This search targets a density of 2.367 g/cm³, within 0.005 g/cm³, for MgCl2 (R-3m), varying the biaxial strain in the (0001) plane. All runs use PBE+D3(BJ) in SIESTA. Runs can be performed at -1.2, 0, +1.2 and +2.4 %, and at no other setting.

At −1.2 %, the first run yields 2.401 g/cm³.
It is known that stretching a crystal usually lowers its density. As the value was too high, the search moved to +1.2 %, and the result was 2.328 g/cm³.
From a straight line through the two latest runs, the target lies at about −0.1 %. The nearest setting available is 0 %. It gives 2.364 g/cm³.
This is within the tolerance, and the search was stopped after three runs.